Which of 8 crystals that contain molybdenum reaches an electron mean free path at 300 K of 4.47 nm within 0.30 nm? I address this with PBEsol calculations in the unnamed plane-wave code, one candidate after another.

I start from the Fermi velocity values of the candidates, known from earlier calculations and collected in the following table.

| candidate | structure | mean Fermi velocity (×10⁵ m/s) |
|---|---|---|
| TiMoC2 | P-3m1 | 3.1 |
| TiMo3 | Fm-3m | 5.7 |
| Cu2RuMo | P4/mmm | 3.5 |
| Ti2AlMo | P4/mmm | 3.6 |
| TaMoN2 | Pmm2 | 4.5 |
| Cu2Mo | P6/mmm | 2.9 |
| MoGe | WC type | 4.1 |
| Ti2CuMo | P4/mmm | 3.2 |

Since earlier results for crystals that contain molybdenum mostly pair a higher Fermi velocity with a longer electron mean free path at 300 K, I use the Fermi velocity to pick which candidate to try.

I start with TiMo3, whose electron mean free path at 300 K comes out as 9.84 nm. Since the value is too high, the next candidate should have a lower Fermi velocity. I take TaMoN2 (4.5 ×10⁵ m/s), which yields 6.25 nm. From a linear estimate based on the last two results, I expect the target near a Fermi velocity of 3.9 ×10⁵ m/s. The nearest remaining candidate is MoGe, at 4.1 ×10⁵ m/s, which yields 14.37 nm. The value for MoGe runs against the expected trend, so I cannot rely on the Fermi velocity alone. Since the value is too high, the next candidate should have a lower Fermi velocity. I take Cu2Mo (2.9 ×10⁵ m/s), which yields 4.27 nm. This crystal matches the target of 4.47 nm within the tolerance, so it is the one I was looking for. The search took four runs.